### Biaxial strain in the (001) plane needed for a chosen volume per atom in InCuAu2 (P4/mmm)

I want the biaxial strain in the (001) plane at which the volume per atom of InCuAu2 (P4/mmm) reaches 17.60 Å³, within 0.01 Å³. I calculate it with PBE in VASP 6.6.1. The available settings are 0, +1, +2 and +3 %, and nothing in between.

I begin with 0 % and get 17.54 Å³. The value so far is too low. Since stretching a crystal usually gives it more volume, I moved to +1 %, which gave 17.60 Å³. This is close enough to 17.60 Å³. The search ends after two runs.